## Finding the biaxial strain in the (010) plane that gives GePb4C3 (Amm2) a chosen volume per atom

At which biaxial strain in the (010) plane does the volume per atom of GePb4C3 (Amm2) reach 23.01 Å³, within 0.04 Å³? Calculations with rev-vdW-DF2 in CP2K answer this. For this question the available settings are -3, -2, -1 and 0 %. No other values can be computed.

The search starts at -1 %, with a result of 22.72 Å³. It is known that stretching a crystal usually gives it more volume. As the value obtained so far is too low, the search moves to 0 %, and the result there is 23.01 Å³. The target, 23.01 Å³, is reached within the tolerance, so the search ends.